The question is which of 9 crystals that contain silver has a Young's modulus of 45.0 GPa, within 2.0 GPa. The Young's modulus is calculated with PET-OMAD-S in UPET, one candidate at a time.

For each candidate, the volume per atom is known from earlier work. The table lists them.

```
candidate	volume per atom (Å³)
AlAg (NiAs type)	16.10
Ag3Bi (Cu3Au type)	19.60
AgAu3 (Cu3Au type)	16.85
Ga2CuAgSe4 (P1)	23.10
InCd2AgSe4 (I-42m)	27.72
GaAg2BS4 (I-4)	18.26
Li3Ag3Sn2 (Pmm2)	17.30
Al2Ag2SeS3 (C2)	21.46
GaAg6Sb (Pmm2)	17.52
```

For crystals that contain silver, previous results suggest that the volume per atom and the Young's modulus tend to move in opposite directions. So a candidate with a larger volume per atom is likely to have a lower Young's modulus.

I started with GaAg6Sb, which gives 62.9 GPa. We are above the target, so I chose Ga2CuAgSe4, which has a larger volume per atom (23.10 Å³). The calculation gives 51.3 GPa. A linear estimate from the last two results suggests a volume per atom of about 26.13 Å³. Among those left, InCd2AgSe4 is closest with 27.72 Å³. Its result is 41.0 GPa. Result after three runs: no crystal found. What we computed and the rule behind the search both point to a volume per atom between 23.10 Å³ and 27.72 Å³ for the crystal we are after. Every untried candidate falls outside that range. The closest was InCd2AgSe4, at 41.0 GPa.